The share of Na replaced by Li is adjusted until the electronic permittivity of NaH (rock salt) lies within 0.050 of 3.003. Each run uses r2SCAN+D3(BJ)-ATM as implemented in the unnamed code. Only the settings 0, 25, 50, 75 and 100 % are accessible in the calculations.

A first calculation is made at 75 %. It yields 3.467. Since the value is too high and one run gives no direction, the next run is at 50 %. It yields 3.201. Drawing a straight line through the last two points places the target near 31 %. At 25 %, the nearest setting, the result is 3.019. With this result, the target of 3.003 is met within the tolerance. The search is complete.